## Screening crystals that contain aluminium for a chosen minimum direct gap

Task: find which of 13 crystals that contain aluminium had a minimum direct gap of 0.80 eV, within 0.10 eV. The minimum direct gap was calculated with PBE+D3(BJ) in VASP 6.6.1, one candidate at a time.

Earlier calculations had given the formation energy for every candidate. These values are listed below.

```json
[
  {"candidate": "MgAl2Se2S2", "structure": "R-3m", "formation energy (eV/atom)": -1.131},
  {"candidate": "Al2SeS", "structure": "R3m", "formation energy (eV/atom)": -0.776},
  {"candidate": "AlGaIn2N4", "structure": "Pmm2", "formation energy (eV/atom)": -0.165},
  {"candidate": "Al3SbAsP", "structure": "P3m1", "formation energy (eV/atom)": -0.296},
  {"candidate": "AlInPCl", "structure": "R3m", "formation energy (eV/atom)": -0.549},
  {"candidate": "AlHO2", "structure": "Pmn2_1", "formation energy (eV/atom)": -2.358},
  {"candidate": "Al4TeSeS2", "structure": "R3m", "formation energy (eV/atom)": -0.639},
  {"candidate": "AlIn2As3", "structure": "P3m1", "formation energy (eV/atom)": -0.231},
  {"candidate": "AlAgCl4", "structure": "C2/m", "formation energy (eV/atom)": -1.204},
  {"candidate": "AlInSe3", "structure": "Cm", "formation energy (eV/atom)": -0.616},
  {"candidate": "AlB7P8", "structure": "Imm2", "formation energy (eV/atom)": 0.186},
  {"candidate": "Al3InB4N8", "structure": "Pmm2", "formation energy (eV/atom)": -0.428},
  {"candidate": "Al2BAsN4", "structure": "Cm", "formation energy (eV/atom)": -0.573}
]
```

Previous results for crystals that contain aluminium had shown that the minimum direct gap was mostly smaller where the formation energy was higher. This was used to pick candidates.

First candidate: Al2SeS. Its minimum direct gap came out as 2.45 eV.

Too high, so a crystal with a higher formation energy was taken next: AlGaIn2N4 (formation energy -0.165 eV/atom). It gave 0.76 eV.

Its result lay within the tolerance, so this was the crystal looked for. The search ended after two runs.